Selecting among crystals of three elements by effective electron mass

The question is which of 12 crystals of three elements has an effective electron mass of 0.281 mₑ, within 0.020 mₑ. The effective electron mass is calculated with LDA in FLEUR, for one candidate at a time. The structures used here come from an earlier relaxation with rev-vdW-DF2.

For each candidate, the band gap is already known from earlier calculations. The following table gives these values.

| candidate | structure | band gap (eV) |
|---|---|---|
| Ge2SeS | Pmn2_1 | 0.7 |
| InPO3 | R3m | 0.8 |
| CdPbBr4 | P2/m | 2.5 |
| GePbO2 | P4mm | 1.0 |
| CdPbCl4 | P2/m | 3.1 |
| SrSnO2 | P4mm | 1.1 |
| CdGe2Br6 | P-3m1 | 2.0 |
| ZnGeO2 | P4/nmm | 1.2 |
| CdPbO2 | P4mm | 1.4 |
| Sc2Ge2Se5 | P-3m1 | 0.7 |
| Ca3SnBr8 | P3m1 | 2.2 |
| Sc4GeTe7 | P-3m1 | 0.3 |

For crystals of three elements, a larger band gap mostly goes with a larger effective electron mass. The search uses this as a guide. First, Sc2Ge2Se5 is calculated. The result is 0.223 mₑ. This is too low. So the next candidate should have a larger band gap. It is GePbO2, with a band gap of 1.0 eV. It gives 0.288 mₑ. So this crystal meets the target of 0.281 mₑ. The search stops.